# Finding a crystal with the right volume per atom among crystals that contain silicon

Which of 8 crystals that contain silicon has a volume per atom of 14.02 Å³, within 0.20 Å³? We calculate the volume per atom with PBE in VASP, one candidate at a time.

The table below gives the mean atomic mass of each candidate, which we know beforehand.

| candidate | structure | mean atomic mass (u) |
|---|---|---|
| Zr4HfTi3Si8 | Pm | 57.0 |
| Ti6Co16SiAs6 | Fm-3m | 58.9 |
| Si3Ge3SnC | Cm | 54.1 |
| Ti2WMoSi8 | C222 | 50.0 |
| CoPtSi4 | C2/m | 61.1 |
| Si3C2 | R3m | 21.7 |
| Li2Si2O5 | Ccc2 | 16.7 |
| NbW3Si8 | C2/m | 72.4 |

Earlier results for crystals that contain silicon show that those with a higher mean atomic mass mostly have a larger volume per atom. We can use this to guide our choice.

The first candidate is Ti6Co16SiAs6, and its volume per atom comes out as 12.26 Å³. Too low. The next candidate should have a higher mean atomic mass, so we take NbW3Si8, at 72.4 u, and get 13.93 Å³. This crystal matches the target closely enough, and the search is complete.